# A crystal with a prescribed volume per atom from among crystals that contain nickel

Among 11 crystals that contain nickel, I looked for one with a volume per atom of 14.90 Å³ within 0.30 Å³, calculating the volume per atom with PBE in VASP 6.6.1 for one candidate at a time.

The following table lists the mean atomic mass, already known for every candidate.

| candidate | mean atomic mass (u) |
|---|---|
| VAl18Co4Ni3 (Cm) | 36.5 |
| Ho4Ni3Ge12 (Pmm2) | 89.9 |
| FeNiSiGe (P2_1) | 53.8 |
| Cr3Ni20B6 (Fm-3m) | 48.1 |
| Fe4Co3Ni (Im-3m) | 57.4 |
| Co2NiSi6 (P-3m1) | 38.3 |
| AlNi2As (Pmn2_1) | 54.8 |
| FeNiO2 (Imma) | 36.6 |
| MnFeNi5Pt (Immm) | 74.9 |
| Pr2Ni12P7 (P-6) | 57.3 |
| In2Ni3S2 (R-3m) | 67.1 |

Among crystals that contain nickel, a higher mean atomic mass has in earlier calculations mostly gone together with a larger volume per atom, and I relied on this to choose the next candidate.

The first candidate was FeNiO2, for which I obtained a volume per atom of 9.77 Å³. Since the result is below the target, the next candidate was In2Ni3S2, with a higher mean atomic mass of 67.1 u. This gave 16.62 Å³. A straight line through the last two results puts the target at a mean atomic mass of about 59.4 u. Of the remaining candidates, Fe4Co3Ni comes closest, at 57.4 u, and it gave 11.48 Å³. After three runs, the search ends without a match. The results so far, together with the rule that guided the search, place the wanted crystal at a mean atomic mass between 57.4 u and 67.1 u, yet none of the untried candidates falls in that interval. The closest value I obtained was 16.62 Å³, for In2Ni3S2.